This search looks for the pressure that gives MgV2O6 (C2/m) a static permittivity of 20.6, allowing 0.1. All runs are done in VASP with PBEsol. For this search, runs are limited to 0, 2, 4 and 8 GPa.

At 0 GPa, the first calculation yields 11.5. The first run used the outermost setting and gave a value that is too low. Only settings on one side remain, so the next run uses 2 GPa. It gives 19.9. The previous step went the right way but fell short. At 8 GPa, further along, the result is 20.6. The result matches 20.6 within the tolerance. The search ends here.